### Adjustment of the pressure to reach a chosen density for CoNiRuSi6 (I4mm)

This workflow searches for the pressure that brings the density of CoNiRuSi6 (I4mm) to 5.475 g/cm³ (tolerance 0.009 g/cm³). Each run is a PBEsol calculation in VASP. Only the settings 0, 1.5, 3, 4.5 and 6 GPa are available for runs in this workflow.

At 1.5 GPa, the initial run yields 5.392 g/cm³.

At this point the result is too low. It is known that pressure raises the density, so the search moves to 4.5 GPa, obtaining 5.478 g/cm³. This meets the target of 5.475 g/cm³ within the tolerance, which concludes the search.